## Searching crystals of space group R3m for a target maximum zone-centre phonon frequency without LO shift

The aim is to find, among 15 crystals of space group R3m, one with a maximum zone-centre phonon frequency without LO shift of 731.68 cm⁻¹ to within 20.00 cm⁻¹. Each candidate was calculated in turn with LDA in SIESTA.

For each candidate, the mean nearest-neighbour distance from earlier calculations is as follows:

| candidate | mean nearest-neighbour distance (Å) |
|---|---|
| Al2AsP | 2.38 |
| TlBAsP | 2.15 |
| MoSe2 | 2.53 |
| MgHgSe2 | 2.56 |
| InSbS3 | 2.63 |
| Sb2TeSe2 | 2.91 |
| BiSbTe2S | 2.93 |
| InCdBiTe | 2.82 |
| MgCdSe2 | 2.56 |
| CdPbTeSe | 2.92 |
| MgZnSe2 | 2.45 |
| TaSiC2 | 1.95 |
| GaInS2 | 2.43 |
| MgPbSe2 | 2.65 |
| MgPbTeSe | 2.90 |

For crystals of space group R3m, earlier results show that a larger mean nearest-neighbour distance mostly goes with a lower maximum zone-centre phonon frequency without LO shift. The choice of candidate follows this. For MgCdSe2, the first candidate, the maximum zone-centre phonon frequency without LO shift is 295.61 cm⁻¹. Below the target, hence a smaller mean nearest-neighbour distance: TaSiC2, with 1.95 Å, gives 744.12 cm⁻¹. This crystal matches the target of 731.68 cm⁻¹, and the search stops.